Here is the search for a maximum zone-centre phonon frequency without LO shift of 635.1 cm⁻¹, within 10.0 cm⁻¹, among 9 crystals that contain phosphorus. The maximum zone-centre phonon frequency without LO shift was calculated for one candidate at a time, with PBEsol in SIESTA.

The table below gives the mean nearest-neighbour distance for each candidate, taken from earlier calculations.

| candidate | structure | mean nearest-neighbour distance (Å) |
|---|---|---|
| In7As3P4 | R3m | 2.584 |
| BaPb2P2 | P-3m1 | 2.889 |
| Al2AsP | P-4m2 | 2.411 |
| TlSbPBr | R3m | 2.900 |
| NiAgPI | R3m | 2.410 |
| SrAgP | P6_3/mmc | 2.770 |
| GaBP2 | R3m | 2.082 |
| KSnP | P6_3mc | 2.827 |
| Ga2SbAs2P | Cm | 2.436 |

I chose candidates with one trend in mind: in earlier results for crystals that contain phosphorus, those with a larger mean nearest-neighbour distance tend to have a lower maximum zone-centre phonon frequency without LO shift. The search began with Ga2SbAs2P, giving 346.1 cm⁻¹. Since the result is below the target, I picked GaBP2, whose mean nearest-neighbour distance is smaller, at 2.082 Å. It came out at 730.5 cm⁻¹. Being above the target, this pointed towards a larger mean nearest-neighbour distance, so I took NiAgPI next, with a mean nearest-neighbour distance of 2.410 Å, and got 399.2 cm⁻¹. No luck, I'm sorry to say. The search is done, and whilst the results and the guiding rule suggest a mean nearest-neighbour distance somewhere from 2.082 Å to 2.410 Å, there isn't an untried candidate within those bounds. Of everything tested, GaBP2 came nearest, at 730.5 cm⁻¹.